## Locating a target shear modulus among crystals that contain tin

To identify which of 14 crystals that contain tin reaches a shear modulus of 100.3 GPa, within 4.0 GPa, the candidates are calculated in turn with r2SCAN in the unnamed code. For each candidate, the mean nearest-neighbour distance from earlier calculations is shown in the table.

```
candidate    structure  mean nearest-neighbour distance (Å)
SnSe          P4_2/mmc                                2.808
SiSn3C4          P-43m                                2.022
Zr5Sn3        P6_3/mcm                                2.915
TiSi2SnO8         Cmmm                                1.826
LiCo2Sn        Heusler                                2.545
YTiSn           P4/nmm                                2.973
GeSnO4          P2_1/c                                1.911
Mg2SnS3           Immm                                2.624
FeRu5Sn6          C2/m                                2.666
SrSn2PbO6        Fm-3m                                2.202
Zr4NiPd3Sn4      P-43m                                2.693
Ge7Sn           Pmn2_1                                2.482
SnSe2            Fd-3m                                2.721
Ba3ZrSn2O9       P-3m1                                2.240
```

Earlier results for crystals that contain tin indicate that a larger mean nearest-neighbour distance mostly comes with a lower shear modulus, and the candidates are chosen with this in mind.

A shear modulus of 62.8 GPa is obtained for the first candidate, FeRu5Sn6.

The value lies below the target. The next candidate, SrSn2PbO6, has a smaller mean nearest-neighbour distance (2.202 Å) and yields 96.9 GPa.

SrSn2PbO6 meets the target with 96.9 GPa, after two runs.